On the share of Nb replaced by Hf required for a prescribed density of Nb3B2 (P4/mbm)

This section determines the share of Nb replaced by Hf at which the density of Nb3B2 (P4/mbm) equals 12.54 g/cm³ to within 0.20 g/cm³, using PET-OMat-S calculations in UPET 0.3.1. The available runs are restricted to 0, 16.7, 50, 83.3 and 100 %, and no intermediate settings can be computed.

A first calculation at 16.7 % gives 8.70 g/cm³. As the result is too low and its dependence on the setting is not yet known, a second run follows at 50 %, which yields 10.41 g/cm³.

Since the last step moved towards the target without reaching it, the setting is advanced further, to 100 %, where the value is 12.65 g/cm³. Since this is within the tolerance, the search terminates here, having required three runs.